The Fermi velocity of NbMo (Cmmm) should come to 6.70 ×10⁵ m/s, within 0.05 ×10⁵ m/s. I searched for the biaxial strain in the (100) plane that does this, using PBEsol in FLEUR MaX-R8.1. All crystal structures come from an earlier relaxation with r2SCAN. Keep in mind that the settings are limited to -1.5, 0, +1.5 and +3 %.

I started at -1.5 %. That gave 7.67 ×10⁵ m/s.

My first run was at an end of the range. The value came out too high. That leaves settings on one side only, so I moved to +1.5 %. It gives 7.15 ×10⁵ m/s.

A straight line through the last two runs reaches the target at about +4.1 %. The nearest available setting is +3 %. It gave 6.69 ×10⁵ m/s.

This lies within the tolerance of the target. The search took three runs.